Finding the share of Se replaced by S that gives Sb4Te3Se3 (C2/m) a chosen lattice parameter b

This section looks for the share of Se replaced by S at which Sb4Te3Se3 (C2/m) has a lattice parameter b of 4.111 Å. A deviation of 0.005 Å is allowed. The calculations use PBEsol in VASP 6.6.1. The set of possible settings is 0, 33.3, 66.7 and 100 %, and no others can be run.

The search begins at 100 %. Here the result is 4.078 Å. The first result, taken at the outermost setting, was under the target. The search can only move one way from there, so 33.3 % followed, giving 4.124 Å. I drew a straight line through the last two results. It meets the target at about 52 %. The nearest setting is 66.7 %, which gives 4.101 Å. Between 33.3 % and 66.7 % there is no further setting. The target of 4.111 Å lies between their two results. Still, both are outside the tolerance. Of the two, 66.7 % comes closest with 4.101 Å. A linear estimate gives about 52 % for the target.